# Exercise: setting the density of LiInO (C2/m) by changing the pressure

Here the task is to tune the pressure until the density of LiInO (C2/m) is 4.777 g/cm³, within 0.030 g/cm³. The runs are done with PBE in the unnamed code. The available runs cover 0, 2, 4 and 8 GPa, and no other settings.

Starting at 0 GPa, we obtain 4.502 g/cm³. We move to 4 GPa, since the value so far is too low and pressure raises the density. This run gives 4.835 g/cm³. One of the runs at 0 GPa and 4 GPa is above the target and the other below, so we go to 2 GPa in between. The result is 4.678 g/cm³. None of the available settings works. The results for the neighbouring settings 2 GPa and 4 GPa lie on either side of 4.777 g/cm³, each outside the tolerance. The best we can offer is 4 GPa, at 4.835 g/cm³. A straight line between the two results gives about 3.3 GPa for the target.